### A search over strain along [110] under uniaxial stress for a chosen transverse strain of BP (zinc blende)

For BP (zinc blende), the question was at which strain along [110] under uniaxial stress its transverse strain would equal 0.18 %, to within 0.03 %. Runs with PBEsol in the unnamed plane-wave code were made to answer it. Runs could be performed only at -2, -1, +1 and +2 %.

A first run was made at +2 % and gave -0.25 %.

At this stage the result was too low. It is known that a crystal that is stretched in one direction usually shrinks across it, so the search moved to +1 %. There the value was -0.12 %.

A linear estimate from the last two runs put the target at about -1.3 %, so the next run was made at the nearest available setting, -1 %. It gave 0.12 %.

The change had been in the right direction but too small, so -2 % was tried next and gave 0.25 %.

For -2 % and -1 %, two neighbouring settings, the results enclosed the target of 0.18 % without either coming within the tolerance. I therefore recorded -1 % as the closest, with 0.12 %. Along a straight line between the two results, the target was reached at about -1.5 %.